# On the share of La replaced by Y required for a chosen formation energy in La3AlO6 (Cmc2_1)

For La3AlO6 (Cmc2_1), the formation energy is to be brought to -3.747 eV/atom, within 0.006 eV/atom, by varying the share of La replaced by Y. Calculations with r2SCAN in VASP supply the values. Calculations are available only at 0, 33.3, 66.7, 83.3 and 100 %.

A first calculation at 66.7 % yields -3.761 eV/atom. The result lies below the target. To learn which way to move, a second run is made at 83.3 %. It gives -3.776 eV/atom.

Since the value moved away from the target, the direction is reversed. At 0 % the result is -3.700 eV/atom. With the target between the values at 0 % and 66.7 %, the search moves to 33.3 %, which gives -3.730 eV/atom. The target of -3.747 eV/atom falls between the results of the neighbouring settings 33.3 % and 66.7 %. Both results lie outside the tolerance, so no setting is found. Of the two, 66.7 % comes closest, with -3.761 eV/atom. Interpolating linearly gives about 52 %.

The table gives every run in order of execution.

| share replaced (%) | formation energy (eV/atom) |
|---|---|
| 66.7 | -3.761 |
| 83.3 | -3.776 |
| 0 | -3.700 |
| 33.3 | -3.730 |